The question addressed here is at which pressure the density of ZnSnSeS (P-6m2) reaches 4.435 g/cm³, within 0.040 g/cm³, and it is answered by rev-vdW-DF2 calculations in VASP 6.6.1. Calculations are available only at 0, 1, 2 and 4 GPa, so the answer can be given only in terms of these settings.

The search begins at 0 GPa, where the calculation yields 4.196 g/cm³. The value obtained so far is too low, and since pressure raises the density, the next run was placed at 2 GPa, which gave 4.622 g/cm³. A straight line through the last two runs reaches the target at about 1.1 GPa. The nearest available setting is 1 GPa, which gives 4.437 g/cm³. With this value inside the tolerance, the search is complete, having taken three runs in total.